Crystals of space group Pmc2_1 with a chosen mean nearest-neighbour distance

The aim is to find, among 13 crystals of space group Pmc2_1, a crystal whose mean nearest-neighbour distance is 2.4429 Å, to within 0.0300 Å. Candidates are calculated one after the other using rev-vdW-DF2 in CP2K.

To guide the choice, the mean atomic mass is known for all candidates:

| candidate | mean atomic mass (u) |
|---|---|
| Mo2SeS3 | 61.2 |
| Sn2TeSe | 111.0 |
| GeSnS2 | 63.9 |
| GeSnTe2 | 111.6 |
| Ge2TeSe | 88.0 |
| Ni2SiGe | 54.5 |
| Ge2SeS | 64.1 |
| TaNbCu2S6 | 59.3 |
| TaNbAg2S6 | 68.2 |
| GeSnSe2 | 87.3 |
| TaNbAu2S6 | 86.0 |
| LiTeH | 45.2 |
| ZrSiO4 | 30.6 |

Earlier results for crystals of space group Pmc2_1 show that those with a higher mean atomic mass mostly have a larger mean nearest-neighbour distance, which helps guide the choice.

First up is Ge2SeS, with a result of 2.5138 Å.

Too high. Moving to a lower mean atomic mass, the next choice is Mo2SeS3 (61.2 u), which yields 2.4435 Å.

This crystal is within the tolerance, and the search is complete.